The task in this entry is to find, among 10 crystals of three elements, one whose minimum direct gap is 1.22 eV within 0.10 eV. Each candidate is calculated separately with HSE06@PBE in GPAW. The structures used here had been relaxed beforehand with PBEsol, not with the method of the calculations themselves.

Each candidate's mean atomic mass is given below. These values are known before the search starts.

| candidate | structure | mean atomic mass (u) |
|---|---|---|
| CdPdF6 | R-3 | 42 |
| RbLiS | P4/nmm | 41 |
| Zr3HfSe8 | Pm | 90 |
| In2Si2O7 | C2/m | 36 |
| Al4As3P | Pmm2 | 45 |
| AlGa5As6 | R3 | 69 |
| SrMg2Bi2 | P-3m1 | 111 |
| WMoS6 | P2_1 | 59 |
| InAsO4 | P3_121 | 42 |
| Li2GeO3 | Cmc2_1 | 22 |

Among crystals of three elements, a higher mean atomic mass has mostly gone with a smaller minimum direct gap in earlier results. I let this guide which candidate to try. For CdPdF6, the first candidate, the result is 4.00 eV. The value exceeds the target. Next comes Zr3HfSe8, with a higher mean atomic mass of 90 u, and it gives 1.46 eV. That is too high, so I turn to a crystal with a higher mean atomic mass: SrMg2Bi2, whose mean atomic mass is 111 u. It gives 1.18 eV. This crystal fits 1.22 eV, and it ends the search after three runs.